Target: a density of 6.492 g/cm³ for AlCo (CsCl type), within 0.020 g/cm³, reached by adjusting the pressure. Each run is a PBE calculation in SIESTA. Calculations are possible at 0, 3, 6 and 12 GPa and at no other setting.

The first run is made at 0 GPa. Result: 6.120 g/cm³.
The value so far is too low. Since pressure raises the density, 3 GPa was run next. It gave 6.221 g/cm³.
The last two runs, joined by a straight line, point to about 11.0 GPa. At 12 GPa, the nearest available, 6.503 g/cm³ is obtained.
The target of 6.492 g/cm³ is met within the tolerance. The search is complete after three runs.

The runs are collected in the following table, in the order in which they were carried out.

| pressure (GPa) | density (g/cm³) |
|---|---|
| 0 | 6.120 |
| 3 | 6.221 |
| 12 | 6.503 |